**Screening crystals that contain tellurium by band gap**

Which of 10 crystals that contain tellurium has a band gap of 1.8 eV, within 0.1 eV? We calculate the band gap for one candidate at a time, with PBEsol in Quantum ESPRESSO. For all candidates the mean atomic mass is known in advance. Here it is:

| candidate | structure | mean atomic mass (u) |
|---|---|---|
| RuSbTe | P2_1/c | 117 |
| Pb3Te2Se | P3m1 | 159 |
| AuSbTe2O8 | P2 | 58 |
| KCuTe | P6_3/mmc | 77 |
| MgZnCd2Te4 | I-4 | 103 |
| Mg5TeS4 | R3m | 38 |
| Mg3HgTe2S2 | Cm | 74 |
| Mg5TeSe4 | Imm2 | 57 |
| Cd4TeSe3 | R-3m | 102 |
| CdPb3Te3Se | Amm2 | 149 |

The choice follows a trend from earlier results for crystals that contain tellurium: a higher mean atomic mass mostly comes with a smaller band gap.

We start with KCuTe. The result is 0.7 eV.

Too low. Mg5TeSe4 has a lower mean atomic mass, 57 u. Its result is 1.8 eV.

This crystal fits the target of 1.8 eV. We end the search here.